**Ionisation energy of films with (0001) faces: search for a target value**

To identify a crystal with an ionisation energy of 6.3 eV (tolerance 0.1 eV) among 8 films with (0001) faces, candidates were calculated sequentially with PBE+D3(BJ) in CP2K.

Values of band gap for each candidate, from earlier calculations, are listed below.

<table>
<tr><th>candidate</th><th>crystal structure</th><th>film</th><th>band gap (eV)</th></tr>
<tr><td>SnO2(0001)</td><td>P3_121</td><td>10.4 Å</td><td>1.54</td></tr>
<tr><td>SiO2(0001)</td><td>P3_221</td><td>5.5 Å</td><td>3.69</td></tr>
<tr><td>Te(0001)</td><td>P3_121</td><td>6.0 Å</td><td>0.61</td></tr>
<tr><td>AlGaO3(0001)</td><td>R-3</td><td>8.8 Å</td><td>3.53</td></tr>
<tr><td>Ge3N4(0001)</td><td>P6_3/m</td><td>6.2 Å</td><td>1.04</td></tr>
<tr><td>In2O3(0001)</td><td>R-3c</td><td>7.4 Å</td><td>1.50</td></tr>
<tr><td>Si3N4(0001)</td><td>P6_3/m</td><td>5.9 Å</td><td>2.53</td></tr>
<tr><td>GeO2(0001)</td><td>P3_121</td><td>7.7 Å</td><td>2.67</td></tr>
</table>

Earlier results for films with (0001) faces show that those with a larger band gap mostly have a higher ionisation energy. This guides the choice of candidates.

For SiO2(0001), the first candidate, the calculated ionisation energy is 8.5 eV. The result exceeds the target. The next candidate has a smaller band gap: In2O3(0001) (1.50 eV), which gives 6.7 eV. The linear estimate is a band gap of about 1.01 eV. Among the candidates not yet calculated, Ge3N4(0001) is closest with 1.04 eV. It gives 6.3 eV. With this result the target of 6.3 eV is met. This is the crystal sought.